# Searching crystals of space group Imma for a target band gap

Among 9 crystals of space group Imma, the aim is to find one whose band gap equals 1.9 eV to within 0.1 eV. Candidates are calculated one after another with PBE in CP2K. Before these calculations, all structures were relaxed with r2SCAN.

The candidates and their known mean atomic mass are listed in the table below.

| candidate | mean atomic mass (u) |
|---|---|
| TiSnO3 | 43 |
| PbTiO3 | 61 |
| SrTiO3 | 37 |
| LaAg2 | 118 |
| LaIn2 | 123 |
| BaPbO3 | 79 |
| Ba2Ta2O7 | 68 |
| ZrNbN2 | 53 |
| Cd3SnTe4 | 121 |

Within crystals of space group Imma, earlier results link a higher mean atomic mass to a smaller value of band gap in most cases. The candidates are chosen accordingly.

First, BaPbO3 is calculated, giving a band gap of 0.3 eV. The result lies below the target. The search therefore moves to SrTiO3, whose mean atomic mass is lower at 37 u, and obtains 1.9 eV. With this result the search for a crystal matching 1.9 eV is complete.